Crystals of four elements: selection by minimum direct gap

For 13 crystals of four elements, the question is which one reaches a minimum direct gap of 2.2 eV within 0.2 eV. One candidate after another is calculated with HSE06, using the unnamed code. For the relaxation of the structures, which was done first, PBEsol was used. Listed below is the mean atomic mass of each candidate, known before the search.

| candidate | mean atomic mass (u) |
|---|---|
| Ba2TaAlO6 (Fm-3m) | 57.9 |
| YAl3In2N6 (P3m1) | 40.3 |
| Hg3Pb3Te4Se2 (P3m1) | 157.6 |
| Al2GaInO6 (R3) | 33.5 |
| TiSiN2O (Cc) | 24.0 |
| NaLaTi2O6 (P4/mmm) | 35.4 |
| ZnHgSeS (R3m) | 94.3 |
| ZnCd3HgS5 (Cm) | 76.3 |
| Ba2ZrTiO6 (Fm-3m) | 51.0 |
| Ba2HfPbO6 (P4/mmm) | 75.6 |
| CrAg6GeS8 (Pm) | 64.3 |
| Tl2BiSbTe4 (C2/m) | 156.2 |
| ZnSiSbP (I2_12_12_1) | 61.5 |

Guided by earlier results for crystals of four elements, in which a higher mean atomic mass mostly came with a smaller minimum direct gap, the search picks its candidates accordingly.

For the first candidate, Tl2BiSbTe4, the minimum direct gap comes out as 0.4 eV.

Since the result falls short of the target, the next candidate is ZnHgSeS, with a lower mean atomic mass of 94.3 u. Its result is 1.3 eV.

According to a linear estimate from the last two results, the target corresponds to a mean atomic mass of about 32.4 u. The nearest remaining candidate is Al2GaInO6, at 33.5 u, which yields 5.2 eV.

A straight line through the last two results places the target at a mean atomic mass of about 80.3 u. Of the remaining candidates, ZnCd3HgS5 comes closest (76.3 u), and it gives 1.8 eV.

Joining the last two results by a straight line gives a mean atomic mass of roughly 71.3 u for the target. With a mean atomic mass of 75.6 u, Ba2HfPbO6 is the closest of those left, and its result is 2.1 eV.

That crystal meets the target of 2.2 eV, and the search stops here.